The aim is to find the biaxial strain in the (001) plane at which Zn2GaPN4 (I-4) has a band gap of 2.883 eV, within 0.010 eV. Method: r2SCAN+D4 in the unnamed plane-wave code. The available settings are 0, +1, +2 and +3 %, and no others can be run.

The search starts at +3 %, with a result of 2.749 eV. Starting at the extreme setting left a value that is too low. Every remaining setting lies on one side. The next run uses +2 % and gives 2.813 eV. A linear estimate from the last two runs puts the target near +0.9 %. The closest setting, +1 %, gives 2.878 eV. Close enough to the target. Search finished after three runs.